This entry searches 9 crystals of two elements for one with a heat capacity at 300 K of 23.63 J/(K·mol of atoms), within 0.20 J/(K·mol of atoms). Each candidate is calculated in turn with PET-OMAD-S in UPET. Below is the mean atomic mass of each candidate, known beforehand.

```
candidate            mean atomic mass (u)
Si7Sn (P-43m)                        39.4
Ge2C (I4_1/amd)                      52.4
CuRh3 (Cu3Au type)                   93.1
LaNi2 (cubic Laves)                  85.4
BeCl2 (P3_121)                       26.6
Li3Bi (Fm-3m)                        57.4
NbSb2 (C2/m)                        112.1
YBi (rock salt)                     148.9
ZrS2 (Fd-3m)                         51.8
```

In earlier results for crystals of two elements, the ones with a higher mean atomic mass mostly had a higher heat capacity at 300 K as well. This serves as a guide for the search.

Starting with BeCl2, the calculation gives 20.99 J/(K·mol of atoms). That is too low, so the next candidate has a higher mean atomic mass: CuRh3, with 93.1 u. It gives 24.08 J/(K·mol of atoms). Drawing a straight line through the two latest results, the target should lie near a mean atomic mass of 83.4 u. The closest remaining candidate is LaNi2 (85.4 u), which yields 24.75 J/(K·mol of atoms). The result for LaNi2 moved away from the target, against the rule of thumb, so the mean atomic mass is not all that counts. The search goes on. To bring the value down, a crystal with a lower mean atomic mass is needed. Li3Bi, with a mean atomic mass of 57.4 u, gives 23.58 J/(K·mol of atoms). The result falls within the tolerance, so this crystal is the answer and no more candidates need checking.